This study addressed the strain along [0001] under uniaxial stress required for an electron mean free path at 300 K of 17.77 nm in ReB2 (P6_3/mmc), within 0.08 nm. The electron mean free path at 300 K was calculated with PBEsol using the unnamed plane-wave code. Only the settings -1, -0.5, 0, +0.5 and +1 % were available for the calculations.

The search began at 0 %, which gave 18.16 nm.

As the value lay above the target and its dependence on the setting was not yet known, a second point at -0.5 % was calculated. It gave 18.58 nm.

Drawing a straight line through the last two points gave an estimate of about +0.46 %. The nearest available setting was +0.5 %, which gave 17.74 nm.

With this value within the tolerance, the search ended.